The target is a formation energy of -1.0694 eV/atom, within 0.1000 eV/atom, and the candidates are 11 crystals that contain barium. Calculations with r2SCAN in VASP 6.6.1 are run for one candidate after another.

For each candidate, the volume per atom is already known from previous calculations and is listed below.

| candidate | structure | volume per atom (Å³) |
|---|---|---|
| BaNi4O8 | R-3m | 13.59 |
| Ba2SrSn3O9 | P4/mmm | 13.91 |
| BaCaZrTiO6 | P4mm | 13.57 |
| Ba2TaBiO6 | Fm-3m | 15.95 |
| BaPtGe | P2_13 | 26.09 |
| BaSrTaAlO6 | F-43m | 12.27 |
| BaNa6P | R-3m | 41.45 |
| Ba3ZrTi2O9 | Pmm2 | 13.68 |
| Ba2TaAsO6 | Fm-3m | 14.27 |
| BaCaZrHfO6 | Pm | 14.10 |
| Ba2SrTi3O9 | P-3m1 | 12.52 |

Among crystals that contain barium, a larger volume per atom has mostly gone with a higher formation energy in earlier results. This trend guides the choice of candidates. The first candidate is BaNa6P, with a calculated formation energy of -0.1090 eV/atom. Since the value is too high, a candidate with a smaller volume per atom is chosen next. This is BaPtGe, whose volume per atom is 26.09 Å³, and its result is -1.0301 eV/atom. That meets the target of -1.0694 eV/atom within the tolerance, and the search stops after two runs.